We're looking among 10 crystals that contain cadmium for one with an effective hole mass of 0.565 mₑ, to within 0.010 mₑ. We work through them one by one, using PBE in VASP 6.6.1. The table below collects the minimum direct gap of the candidates, as found in earlier calculations.

```
candidate     structure  minimum direct gap (eV)
BeCdSeS              Cm                    1.656
ZnCd2HgS4          P3m1                    0.615
BeCd2Te2Se         P3m1                    0.515
TiTl2CdTe4        I-42m                    1.064
BeCdTeSe           Pmm2                    0.955
Zn6BeCdS8         P-42m                    2.082
Mg2Zn3Cd2Te7        R3m                    0.813
MgZn3CdS5           R3m                    1.581
Mg3Zn2CdS6           Pm                    2.107
MgZn3CdTe5          R3m                    0.831
```

Here's a helpful pattern: among crystals that contain cadmium, the minimum direct gap and the effective hole mass tend to rise together. A larger minimum direct gap mostly means a larger effective hole mass. First up is BeCdTeSe: 0.231 mₑ. Too low. Next is Zn6BeCdS8, whose minimum direct gap is larger at 2.082 eV, and it gives 0.413 mₑ. This is too low. A crystal with a larger minimum direct gap is next. This is Mg3Zn2CdS6, with a minimum direct gap of 2.107 eV. It gives 0.572 mₑ. That's within the tolerance of the target, so we have found our crystal.